Searching among crystals of four elements for a chosen minimum optical phonon frequency

The task is to pick out, from 11 crystals of four elements, one that has a minimum optical phonon frequency of 64.47 cm⁻¹ within 1.00 cm⁻¹. We calculate the minimum optical phonon frequency for a single candidate at a time with r2SCAN, run in GPAW 26.7.0. We can draw on earlier calculations here, since they give the volume per atom of every candidate. The table that follows summarizes them.

<table>
<tr><th>candidate</th><th>structure</th><th>volume per atom (Å³)</th></tr>
<tr><td>MgZnSeS</td><td>P3m1</td><td>22.711</td></tr>
<tr><td>LiAlCd2Te4</td><td>I-42m</td><td>32.539</td></tr>
<tr><td>NaYAsBr</td><td>P4/mmm</td><td>25.180</td></tr>
<tr><td>NaSr2SiI</td><td>P4mm</td><td>43.466</td></tr>
<tr><td>MgCuSeS</td><td>P3m1</td><td>21.718</td></tr>
<tr><td>Sc2BeP2Se</td><td>P-6m2</td><td>22.343</td></tr>
<tr><td>AlGa3SbP3</td><td>R3m</td><td>22.473</td></tr>
<tr><td>Cd2HgTe2S</td><td>P3m1</td><td>31.796</td></tr>
<tr><td>Al3GaSb2As2</td><td>Pm</td><td>25.942</td></tr>
<tr><td>CdCu2SiTe4</td><td>I-42m</td><td>27.917</td></tr>
<tr><td>AlGaIn2Sb4</td><td>P-4m2</td><td>31.835</td></tr>
</table>

For crystals of four elements, earlier results suggest that a larger volume per atom usually goes together with a lower minimum optical phonon frequency. This gives us a useful hint about which candidate to try next.

1. The first candidate is CdCu2SiTe4, and the calculation gives a minimum optical phonon frequency of 45.22 cm⁻¹.
2. Since the result is too low, the next candidate should have a smaller volume per atom. MgCuSeS, at 21.718 Å³, gives 65.12 cm⁻¹.

Since this result falls within the tolerance, we have found the crystal that matches 64.47 cm⁻¹, after two runs.